The question was which of 10 crystals that contain zirconium had a formation energy of -0.729 eV/atom, within 0.100 eV/atom. We calculated the formation energy one candidate at a time, with LDA in VASP 6.6.1.

The mean nearest-neighbour distance of every candidate was already known from earlier calculations. Here they are.

```
candidate,structure,mean nearest-neighbour distance (Å)
ZrO2,Pca2_1,2.0589
Zr3HfAl2C2,P3m1,2.4408
ZrNi6Si4,P-6m2,2.2834
Ba4ZrHf3O12,Im-3m,2.2334
ZrHf2GeO8,Pmm2,1.9947
ZrTiMn2O6,R3,1.9718
Sr2ZrPbO6,Fm-3m,2.2252
Zr2Ni2SiGe3,Pm,2.4480
MgZrBi2,R-3m,2.9761
ZrCu,CsCl type,2.7684
```

Earlier results for crystals that contain zirconium showed a pattern. Those with a larger mean nearest-neighbour distance mostly had a higher formation energy. This guided the choice.

ZrHf2GeO8 was calculated first. The formation energy was -3.334 eV/atom.

This was too low. We picked Zr2Ni2SiGe3, with a larger mean nearest-neighbour distance of 2.4480 Å. The result was -0.576 eV/atom.

A straight line through the last two results put the target at a mean nearest-neighbour distance of about 2.4229 Å. Of the crystals left, Zr3HfAl2C2 came nearest, with 2.4408 Å. It gave -0.718 eV/atom.

This was the one. It met the target of -0.729 eV/atom, and the search ended after three runs.